We want to find the biaxial strain in the (001) plane at which SrY2CoO5 (Immm) has an in-plane stress of -6.05 GPa, give or take 0.50 GPa. To find it, we run PET-OMat-S calculations in UPET. The available settings are limited to -2.4, -1.2, +1.2 and +2.4 %.

At +1.2 %, the first calculation yields 2.68 GPa.

Our current value is too high, and more stretching needs more tensile stress. The search therefore moves to -1.2 %, which gives -2.87 GPa.

The last two runs, joined by a straight line, put the target at roughly -2.6 %. At -2.4 %, the closest setting to that, the result is -5.98 GPa.

This lies within the tolerance around the target of -6.05 GPa, and the search stops after three runs.

The table below lists all the runs described above, in the order in which they were made.

| strain (%) | in-plane stress (GPa) |
|---|---|
| 1.2 | 2.68 |
| -1.2 | -2.87 |
| -2.4 | -5.98 |